The aim is to find the pressure at which the lattice parameter c of YScAlN3 (C2/m) reaches 8.86 Å, within 0.01 Å. This is determined by calculations with PBE in VASP. The setting can take only the values 0, 1.5, 3 and 6 GPa, and no others are available for calculation.

Starting at 1.5 GPa, the calculation gives 8.88 Å.

At this stage the result was too high. It is known that pressure usually shortens the lattice parameters. Accordingly, the search moved to 6 GPa, where the calculated value was 8.82 Å.

Drawing a straight line through the two latest results gives about 3.0 GPa for the target. The run is made at 3 GPa, the nearest available setting, and yields 8.86 Å.

As this is within the tolerance of the target value, no further runs were made. The search required three runs.